Debye temperature among crystals that contain magnesium

The target is a Debye temperature of 640.76 K, within 20.00 K. The candidates are 14 crystals that contain magnesium. They are calculated one after the other with MACE-MPA-0+D3(BJ) in MACE 0.3.16. The mean nearest-neighbour distance of every candidate has been calculated before. These values appear in the table.

```json
[
  {"candidate": "Mg6TeSeO12 (R-3)", "mean nearest-neighbour distance (Å)": 1.917},
  {"candidate": "MgSe (zinc blende)", "mean nearest-neighbour distance (Å)": 2.569},
  {"candidate": "Mg2ZnTe2S (P3m1)", "mean nearest-neighbour distance (Å)": 2.588},
  {"candidate": "Mg2CdSeS2 (Cmc2_1)", "mean nearest-neighbour distance (Å)": 2.479},
  {"candidate": "Mg5Zn2O7 (C2/m)", "mean nearest-neighbour distance (Å)": 2.105},
  {"candidate": "MgZn3Cd2O6 (Cm)", "mean nearest-neighbour distance (Å)": 2.019},
  {"candidate": "Mg3CdO4 (Amm2)", "mean nearest-neighbour distance (Å)": 1.989},
  {"candidate": "MgZn3CdSe5 (R3m)", "mean nearest-neighbour distance (Å)": 2.490},
  {"candidate": "MgHgS2 (P3m1)", "mean nearest-neighbour distance (Å)": 2.473},
  {"candidate": "Mg3Cd3Se5S (P3m1)", "mean nearest-neighbour distance (Å)": 2.565},
  {"candidate": "CaMg2As2 (P-3m1)", "mean nearest-neighbour distance (Å)": 2.713},
  {"candidate": "MgZnSe2 (R3m)", "mean nearest-neighbour distance (Å)": 2.494},
  {"candidate": "MgSc3HfIn3O12 (C2)", "mean nearest-neighbour distance (Å)": 2.010},
  {"candidate": "Mg2SiGeN4 (I-4)", "mean nearest-neighbour distance (Å)": 1.853}
]
```

Among crystals that contain magnesium, those with a larger mean nearest-neighbour distance mostly have a lower Debye temperature. We use this trend to choose the next candidate.

We start with MgSc3HfIn3O12, which gives 320.48 K. The result is below the target, so we pick a crystal with a smaller mean nearest-neighbour distance. This is Mg2SiGeN4, with 1.853 Å. It yields 723.17 K. Drawing a straight line through the last two points gives a mean nearest-neighbour distance near 1.885 Å. Mg6TeSeO12, at 1.917 Å, is the nearest remaining choice. It yields 631.12 K. This crystal meets the target. No further candidates are needed.